The mean nearest-neighbour distance of CdTe (zinc blende) as a function of share of Cd replaced by Hg

Problem: determine the share of Cd replaced by Hg that gives CdTe (zinc blende) a mean nearest-neighbour distance of 2.8430 Å ± 0.0008 Å. Method: PBE+D3, as run in CP2K. Runs can be carried out at 0, 25, 50, 75 and 100 %, and at no other setting.

The first run, at 0 %, gives 2.8365 Å. Since the first run sat at the end of the available range and fell short of the target, the remaining candidates all lie on one side. 25 % is taken next and yields 2.8381 Å. The direction was right, but the value is still short of the target. A run further along, at 75 %, gives 2.8433 Å. This meets the target of 2.8430 Å within the tolerance. The search is complete. If the runs are interpolated, the setting that gives exactly 2.8430 Å is about 72.1 %.